We want the biaxial strain in the (0001) plane that brings the strain normal to the plane of Zn2HgS3 (P3m1) to 0.684 %, give or take 0.070 %. Calculations with PBEsol, run in VASP 6.6.1, are used to find it. Runs can only be done at -1, -0.5, +0.5 and +1 %. Nothing in between is available.

At −0.5 % the calculation returns 0.348 %. Because a crystal that is stretched in a plane usually gets thinner across it, and the current value is too low, −1 % is the setting to try next. It gives 0.697 %. This meets the target of 0.684 % to within the tolerance, and the search ends.